**Determination of the pressure that yields a target density in FeNi3 (Cu3Au type)**

At which pressure does the density of FeNi3 (Cu3Au type) come to 8.83 g/cm³, within 0.01 g/cm³? This is determined from MACE-MPA-0 calculations carried out in MACE. The available runs are restricted to 0, 2.5, 5 and 7.5 GPa, and no intermediate settings can be computed.

The initial run is made at 2.5 GPa and yields 8.73 g/cm³. The current value is too low. It is known that pressure raises the density. The search therefore moves to 5 GPa, which yields 8.82 g/cm³. Since this is within the tolerance, the search terminates here, having required two runs.